## Which of the crystals that contain chromium meets the density target

Target: a density of 7.0 g/cm³, within 0.2 g/cm³, among 14 crystals that contain chromium. Calculations run one candidate at a time, with PBEsol in VASP.

Candidates with their known mean atomic mass:

| candidate | mean atomic mass (u) |
|---|---|
| Ti4CrN5 (I4/m) | 31.35 |
| CrRe2O9 (P4/mmm) | 47.37 |
| Cr4FeRu3N2 (I4/mmm) | 59.51 |
| NbCrGe (P-62m) | 72.51 |
| MnCrF4 (Cmmm) | 30.49 |
| HfCrC2 (P4/mmm) | 63.63 |
| CaCrO2 (P4/mmm) | 31.02 |
| Hf3CrN4 (P4/mmm) | 80.44 |
| MnCrO4 (P2_1/m) | 28.49 |
| TiCrSb2 (P-3m1) | 85.85 |
| NbCrMo (P3m1) | 80.28 |
| TiCrWN3 (P-3m1) | 54.29 |
| NbCr4N5 (Immm) | 37.09 |
| Ti3CrCN3 (Pm) | 31.20 |

Guide for the choice: in earlier results for crystals that contain chromium, mean atomic mass and density mostly rise together, a higher mean atomic mass with a higher density.

1. Starting with Hf3CrN4: 12.3 g/cm³.
2. That is too high, so the next candidate should have a lower mean atomic mass: NbCr4N5, with 37.09 u, which gives 6.9 g/cm³.

This is the crystal sought, and the search ends.